## Screening crystals that contain magnesium to match a target minimum direct gap

In this example we had 9 crystals that contain magnesium and wanted to find one with a minimum direct gap of 1.078 eV, within 0.200 eV. We calculated the minimum direct gap with G0W0@PBE in ABINIT 10.8.3, one candidate at a time. Before these calculations, the crystal structures had been relaxed with r2SCAN.

Before starting, we collected the known mean atomic mass of each candidate in a table.

| candidate | structure | mean atomic mass (u) |
|---|---|---|
| CsMgBi | P4/nmm | 122.06 |
| MgS | wurtzite | 28.18 |
| KMgSb | P4/nmm | 61.72 |
| SrMgSe2 | P4/mmm | 67.47 |
| MgSe | wurtzite | 51.64 |
| MgCl2 | Pnnm | 31.74 |
| KMgP | P4/nmm | 31.46 |
| MgHCl | P6_3/mmc | 20.25 |
| KMgAs | P4/nmm | 46.11 |

We used a trend seen in earlier results for crystals that contain magnesium: those with a higher mean atomic mass mostly had a smaller minimum direct gap. This guided which candidate we picked. We began with MgS and obtained a minimum direct gap of 5.123 eV. Too high. We moved to a crystal with a higher mean atomic mass and chose SrMgSe2, at 67.47 u. Its result was 1.666 eV. This was too high, so next we chose a crystal with a higher mean atomic mass: CsMgBi, whose mean atomic mass is 122.06 u. It gave 1.080 eV. Since this matched the target of 1.078 eV closely enough, we had found the crystal we wanted.